Setting the minimum direct gap of MgZn2CdSe4 (Pm) by biaxial strain in the (001) plane

Which biaxial strain in the (001) plane gives MgZn2CdSe4 (Pm) a minimum direct gap of 1.095 eV? A deviation of up to 0.002 eV is accepted. The minimum direct gap is calculated with PBE in VASP. Only -0.8, 0, +0.8 and +1.6 % are open to calculation.

We start at -0.8 % and get 1.101 eV.

The result is too high, and the first run sat at the edge of the range. So only one direction is left. Running 0 % gives 1.095 eV.

This meets the target, 1.095 eV, within the tolerance. The search took two runs.